**A target density among crystals of space group P-6**

Using PET-OMAD-S in UPET, I calculate the density of one candidate at a time until one of 16 crystals of space group P-6 reaches 19.4 g/cm³, within 0.6 g/cm³.

The mean atomic mass of each candidate is already known and is listed below.

\begin{tabular}{lr}
\hline
candidate & mean atomic mass (u) \\
\hline
NbVN2 & 43 \\
Hf3AsPS3 & 92 \\
Ta3V2WC6 & 75 \\
Ca3Ag3AsP2 & 65 \\
Pt6SiSn2 & 160 \\
Ca3Hg3AsP2 & 95 \\
Ti3Sn3N8 & 44 \\
Hf3Sn3N8 & 72 \\
Zr3Si3N8 & 34 \\
Zr3Sn3N8 & 53 \\
Ta2Pt6Si & 173 \\
Ba2CuTe3 & 120 \\
ZnAuPt4 & 174 \\
Ir6Si2Ge & 142 \\
Ta2VN3 & 76 \\
Pt6Si2Ge & 144 \\
\hline
\end{tabular}

I choose the next candidate using a trend from earlier results: in crystals of space group P-6, a higher mean atomic mass mostly comes with a higher density.

I begin the search with Zr3Sn3N8 and obtain a density of 5.2 g/cm³. Too low, so the next candidate should have a higher mean atomic mass. I pick ZnAuPt4, with 174 u, which gives 19.1 g/cm³. With this crystal I have found the one with 19.4 g/cm³, after two runs in all.